The question is at which biaxial strain in the (010) plane the density of FeCoNiPt (Pmmm) reaches 12.68 g/cm³. A tolerance of 0.03 g/cm³ is allowed. Calculations with PBEsol in the unnamed code answer it. The available settings are -2.4, -1.2, 0, +1.2 and +2.4 %. No others can be used.

A run at −1.2 % comes first. It returns 12.95 g/cm³.

The value so far is too high. We know that stretching a crystal usually lowers its density. The next setting is therefore 0 %. It gives 12.82 g/cm³.

The linear estimate from the last two runs is about +1.3 %. We run the nearest setting, +1.2 %. The result is 12.70 g/cm³.

This is within tolerance. The answer is +1.2 %, where the value is 12.70 g/cm³. The search used three runs.